The mean nearest-neighbour distance of MgScSe2I (I-4m2) should come to 2.599 Å, within 0.004 Å. The question is which pressure achieves this, and PBEsol calculations in GPAW 26.7.0 settle it. Runs were possible at a fixed set of values, namely 0, 1.5, 3, 4.5 and 6 GPa.

The search begins at 1.5 GPa, which gives 2.623 Å.

A known effect guides the next step: pressure usually brings the atoms closer together. The value so far is too high. So the search moves to 3 GPa. That run gives 2.601 Å. This result is close enough to the target of 2.599 Å. The search is over after two runs.